Aim: a crystal among 13 bismuth-doped crystals with a change in volume per atom of 1.41 %, within 0.20 %. Method: PBEsol in VASP 6.6.1, one candidate at a time.

Earlier calculations give the following distance to the site's neighbours for the candidates.

| candidate | crystal structure | defect | mean distance to neighbours (Å) |
|---|---|---|---|
| Si2GeN4 | Imma | Bi-doped, cell of 28 atoms | 2.183 |
| KLiSnN2 | P-4m2 | Bi-doped, cell of 30 atoms | 2.215 |
| ZnGeN2 | R3m | Bi-doped, cell of 28 atoms | 2.305 |
| MgZn2Cd3Te6 | P3m1 | Bi-doped, cell of 36 atoms | 2.811 |
| Si3Ge3N8 | P-6 | Bi-doped, cell of 28 atoms | 2.135 |
| Si5GeN8 | Pm | Bi-doped, cell of 28 atoms | 2.119 |
| Si7Ge | P3m1 | Bi-doped, cell of 32 atoms | 2.621 |
| Sn3Pb4Se5S2 | Imm2 | Bi-doped, cell of 28 atoms | 2.972 |
| Te2Se | C2 | Bi-doped, cell of 24 atoms | 2.961 |
| MnO | R-3m | Bi-doped, −3.6% biaxial strain in the (0001) plane, cell of 28 atoms | 2.349 |
| InSb | zinc blende | Bi-doped, cell of 32 atoms | 2.888 |
| Sn4TeS7 | R3m | Bi-doped, cell of 24 atoms | 2.777 |
| Al3Ga4As7 | R3m | Bi-doped, cell of 42 atoms | 2.649 |

For bismuth-doped crystals, earlier results show the distance to the site's neighbours and the change in volume per atom mostly moving in opposite directions: a larger distance to the site's neighbours, a smaller change in volume per atom. I choose the candidates with this in mind. The first candidate is Bi-doped Si5GeN8, which gives 5.13 %. Since the result exceeds the target, I choose Bi-doped MgZn2Cd3Te6, with a larger distance to the site's neighbours of 2.811 Å. It yields 0.28 %. Linear estimate from the last two results: the target at a distance to the site's neighbours near 2.650 Å. The closest remaining candidate is Bi-doped Al3Ga4As7, with 2.649 Å, and it yields 1.59 %. The result is close enough to 1.41 %, so this crystal is my answer.